Finding the biaxial strain in the (010) plane that gives CuBiO2 (Immm) a desired mean nearest-neighbour distance

The aim here is to find the biaxial strain in the (010) plane at which CuBiO2 (Immm) has a mean nearest-neighbour distance of 1.8971 Å to within 0.0007 Å. We address this with PBEsol in VASP. Runs are available at -2.25, -1.5, -0.75 and 0 % and at no other settings.

Beginning at 0 %, we find 1.9115 Å.

The value so far is too high. Since stretching a crystal usually moves its atoms apart, the next run moved to -1.5 %, which gave 1.9019 Å.

A straight line through the last two runs reaches the target at about -2.25 %. The nearest available setting is -2.25 %, which gives 1.8971 Å.

This meets the target of 1.8971 Å within the tolerance, which concludes the search.